Dependence of the minimum direct gap of ZnSiN2 (R-3m) on the biaxial strain in the (0001) plane

Calculations with PBE, performed in VASP, are used to find the biaxial strain in the (0001) plane at which ZnSiN2 (R-3m) has a minimum direct gap of 2.92 eV, allowing a deviation of 0.02 eV. Calculations are available only at the settings -1.6, -0.8, 0, +0.8 and +1.6 %.

A first calculation at 0 % gives a value of 2.71 eV. A second point is needed, as the value is too low but one run cannot show which way to go. At +1.6 %, the result is 2.50 eV. A linear estimate from the last two results places the target near -1.60 %. The closest setting that can be used is -1.6 %, and it yields 2.92 eV. This meets the target of 2.92 eV within the tolerance, and the search concludes after three runs.